### Matching of a target elastic constant C11 within a set of crystals that contain titanium

The task is to identify which of 9 crystals that contain titanium has an elastic constant C11 of 252.0 GPa within 9.0 GPa. Candidates are calculated one after another with SevenNet-l3i5, using SevenNet.

The candidates are listed below together with their volume per atom, taken from earlier calculations.

| candidate | volume per atom (Å³) |
|---|---|
| TiCu (CsCl type) | 14.601 |
| Ti3Ru5 (Im-3m) | 14.551 |
| TiSiO4 (P6_3mc) | 20.988 |
| Ce2TiO6 (P-3m1) | 12.218 |
| HfTi4CrN6 (P3m1) | 9.810 |
| Ti4C3N (Pm-3m) | 10.104 |
| TiCo6SiGe5 (P6mm) | 12.798 |
| Ba2TiPbO6 (Fm-3m) | 14.739 |
| MgTiInC (P-6m2) | 16.620 |

Earlier results for crystals that contain titanium show that those with a larger volume per atom mostly have a lower elastic constant C11. This was used to guide the choice of candidates. A first calculation is performed for MgTiInC and yields an elastic constant C11 of 153.5 GPa. With the result below the target, TiCu is selected next for its smaller volume per atom of 14.601 Å³. This yields 149.2 GPa. Against the expected tendency, TiCu gives a value further from the target, so the volume per atom cannot be the sole criterion. Further calculations are performed. Since the value is too low, the search moves to a smaller volume per atom. For Ce2TiO6, with 12.218 Å³, 262.0 GPa is obtained. A straight line through the last two results places the target at a volume per atom of about 12.429 Å³. Of the remaining candidates, TiCo6SiGe5 (12.798 Å³) comes closest and gives 255.7 GPa. This is within the tolerance of the target, 252.0 GPa, and this crystal is therefore identified as the one sought. The search ended after four runs.